### Target band gap search in crystals that contain chlorine

This search goes through 13 crystals that contain chlorine, calculating the band gap of each in turn with r2SCAN in VASP, until one reaches 1.7 eV within 0.2 eV.

Each candidate's formation energy, known from earlier calculations, is shown in the table.

| candidate | structure | formation energy (eV/atom) |
|---|---|---|
| Cs2SiCl2F4 | I4/mmm | -2.8770 |
| Li4ICl3 | Pm-3m | -1.8459 |
| KAuCl4 | P2_1/c | -1.1090 |
| ZnBe2Cl6 | C222 | -1.4196 |
| RbKLiInCl6 | F-43m | -1.8945 |
| SnPbBiSbCl2O4 | Amm2 | -1.4325 |
| NaAuBrCl | R3m | -0.9462 |
| CsRbZrCl6 | F-43m | -2.2925 |
| ZnSiCl6 | P-3 | -1.1326 |
| LuYCl2F4 | I4/mmm | -3.7681 |
| CsInCl2 | Cmcm | -1.5443 |
| Cs2LiLuCl6 | R-3m | -2.4303 |
| Li3ScCl4F2 | I4/mmm | -2.5796 |

The choice is guided by earlier results for crystals that contain chlorine: where the formation energy is higher, the band gap is mostly smaller.

For ZnBe2Cl6, the first candidate, the band gap is 5.5 eV.

Above target, so the search moves to a higher formation energy: NaAuBrCl at -0.9462 eV/atom gives 0.3 eV.

From the last two results, a straight line points to a formation energy near -1.0737 eV/atom. Running KAuCl4, at -1.1090 eV/atom, gives 1.6 eV.

With a result matching 1.7 eV, this crystal is the one looked for. It took three runs.